# Biaxial strain in the (001) plane required for a target mean nearest-neighbour distance in GeC (zinc blende)

The aim is the biaxial strain in the (001) plane at which GeC (zinc blende) has a mean nearest-neighbour distance of 2.021 Å, within 0.001 Å. Runs with PET-OMat-S in UPET are used to find it. The available settings are limited to 0, +1, +2 and +3 %.

The first run, at 0 %, gives 1.993 Å. It is known that stretching a crystal usually moves its atoms apart. The value so far being too low, +2 % was chosen next and gave 2.011 Å.

A linear estimate points to roughly +3.1 %, so the next run is at the nearest setting, +3 %. It gives 2.021 Å. This meets the target of 2.021 Å within the tolerance, and the search stops after three runs.